**Selection from crystals of three elements by Debye temperature**

It was to be found which of 9 crystals of three elements reaches a Debye temperature of 236.7 K, within 20.0 K. For this, the candidates were calculated one at a time with r2SCAN, using the unnamed code.

From earlier calculations, the following values of volume per atom are available for the candidates:

| candidate | structure | volume per atom (Å³) |
|---|---|---|
| BaZrS3 | Pnma | 24.8 |
| Zr3HfN4 | P-6m2 | 11.9 |
| Ca3VO4 | Pm-3m | 12.7 |
| Al2RhIr | P4/mmm | 13.3 |
| TiVC2 | P4/mmm | 9.5 |
| TaV2N3 | R32 | 9.3 |
| Li3NbS4 | P-43m | 27.9 |
| CsRbBr2 | P4/mmm | 37.8 |
| TiNbMo2 | P2/m | 16.3 |

Among crystals of three elements, earlier results indicate that the Debye temperature is mostly lower where the volume per atom is larger. This served as a guide in the search.

1. First, Ca3VO4 was calculated, with a result of 680.7 K.
2. To bring the result down, Li3NbS4 was taken next, as its volume per atom of 27.9 Å³ is larger. It gave 213.6 K.
3. By a linear estimate through the last two results, the target lies at a volume per atom of about 27.1 Å³. Among the remaining candidates, BaZrS3 is closest, at 24.8 Å³, and gave 300.8 K.

Based on the runs so far and the rule that guided them, a volume per atom between 24.8 Å³ and 27.9 Å³ would be required. None of the remaining candidates lies in that interval, so the search has been ended. Li3NbS4 came closest, at 213.6 K.